Aim: find the pressure at which TiCoSb (half-Heusler) has a mean nearest-neighbour distance of 2.4892 Å, within 0.0010 Å, using PBEsol in the unnamed code. Runs are possible only at 0, 2, 4 and 6 GPa.

First run at 2 GPa: 2.5089 Å. Because pressure usually brings the atoms closer together, a value that is too high points to 4 GPa as the next setting. It gives 2.4991 Å. From the last two runs, a straight line points to about 6.0 GPa. Running at the nearest setting, 6 GPa, gives 2.4898 Å. This is within tolerance of the target, so the search ends.